**A worked example: biaxial strain in the (11-20) plane and the density of SiC (P6_3mc)**

For SiC (P6_3mc), we look for the biaxial strain in the (11-20) plane that gives a density of 3.204 g/cm³ (within 0.007 g/cm³). Calculations with EDIP in LAMMPS 22 Jul 2025 will tell us. Keep in mind that we cannot pick any setting we like. Runs exist for -1, 0, +1 and +2 % and nothing else.

Run one, at +1 %, gives 3.162 g/cm³.

Physics tells us that stretching a crystal usually lowers its density. The value is too low, so we step to -1 %. The result is 3.255 g/cm³.

A linear estimate from the last two runs puts the target near +0.1 %. We take the closest setting we have, 0 %. The result is 3.208 g/cm³.

That meets the tolerance. No further runs are needed.